Among 8 crystals that contain rubidium, one with a Young's modulus of 12 GPa within 2 GPa is sought. PBE calculations in Quantum ESPRESSO, one candidate at a time. From previous calculations, the candidates have the following formation energies:

| candidate | formation energy (eV/atom) |
|---|---|
| CsRbSnBr6 (F-43m) | -1.3340 |
| RbKMg2F6 (Fm-3m) | -3.2588 |
| CsRbSnI6 (F-43m) | -1.0353 |
| CsRbNa4B2O6 (Pmm2) | -1.9461 |
| Cs2Rb2PCl (R-3m) | -0.7655 |
| RbKCa2F6 (Fm-3m) | -3.4486 |
| RbSrCl3 (Cmcm) | -2.3392 |
| RbPb2PBr2 (P-6m2) | -0.8169 |

Earlier results for crystals that contain rubidium show that a higher formation energy mostly goes with a lower Young's modulus. This guides the choice of candidates.

The first candidate, CsRbNa4B2O6, gives 52 GPa. Above the target, so a higher formation energy is tried next. Cs2Rb2PCl, at -0.7655 eV/atom, gives 11 GPa. Match found after two runs: this crystal meets 12 GPa within tolerance.